The product of resistivity and mean free path of NiAs (NiAs type) is to be brought to 8.550 ×10⁻¹⁶ Ω m² (tolerance 0.010 ×10⁻¹⁶ Ω m²) by varying the biaxial strain in the (11-20) plane. Each run uses r2SCAN in the unnamed code. Geometries come from an earlier relaxation with PBEsol. Settings that can be run are limited to -1, 0, +1 and +2 %.

Run 1, at 0 %, gives 8.473 ×10⁻¹⁶ Ω m².

Below target. To find the direction, a second run at +1 %: 8.557 ×10⁻¹⁶ Ω m². That meets the target 8.550 ×10⁻¹⁶ Ω m² within tolerance. Search stopped after two runs.